The question is which thickness of a film with (110) faces gives GaSb (zinc blende) a minimum direct gap of 1.303 eV, within 0.030 eV. It was answered by calculations with HSE06@PBE in GPAW. Structures were relaxed with LDA first, and the properties were then calculated on those fixed structures with a different method. Calculations are available only at the following settings: 4.3, 8.6, 12.8 and 17.1 Å.

At 12.8 Å, the starting point, the result is 1.403 eV. The value is above the target. With only one point the direction is not yet known, so we tried 17.1 Å next and got 1.292 eV. That is close enough to the target of 1.303 eV, and the search ends.